Which of the crystals that contain scandium came closest to the wanted formation energy

In this example we had 13 crystals that contain scandium and wanted to find one with a formation energy of -3.0419 eV/atom, within 0.0900 eV/atom. We calculated the formation energy with PBE in VASP, one candidate at a time.

The following table shows the mean nearest-neighbour distance for each candidate, taken from earlier calculations.

| candidate | structure | mean nearest-neighbour distance (Å) |
|---|---|---|
| YScTi2O6 | P3m1 | 2.15 |
| Sc3AlN4 | P2_1/m | 2.18 |
| ScTa2AlO8 | I-4 | 1.90 |
| ScInN2 | Pmmn | 2.26 |
| YScSi2O7 | C2/c | 1.74 |
| Sc5VN6 | P-3m1 | 2.21 |
| ScZnAuC2 | P-4m2 | 2.26 |
| Sc4GaN5 | R3m | 2.07 |
| YSc2In2N5 | C2/m | 2.29 |
| Sc2CdSe4 | P-42m | 2.60 |
| Y2ScAlN4 | I4/mmm | 2.28 |
| Cs2ScTa2O8 | P4/mmm | 2.29 |
| ScTa2GaO8 | Imm2 | 1.99 |

From earlier results we knew that, for crystals that contain scandium, the formation energy mostly rose with the mean nearest-neighbour distance. So when we needed a higher formation energy, we looked at candidates with a larger mean nearest-neighbour distance. Our first calculation was for Sc2CdSe4, which gave -1.1857 eV/atom. The result was above the target. We therefore picked ScInN2, with a smaller mean nearest-neighbour distance of 2.26 Å, and got -0.7666 eV/atom. Against the rule of thumb, ScInN2 took us further from the target. This showed that the mean nearest-neighbour distance alone did not decide the result, and the search went on. We were above the target. Following the rule of thumb, we tried ScTa2AlO8, whose mean nearest-neighbour distance of 1.90 Å is smaller. The result was -2.9754 eV/atom. Since this matched the target of -3.0419 eV/atom closely enough, we had found the crystal we wanted.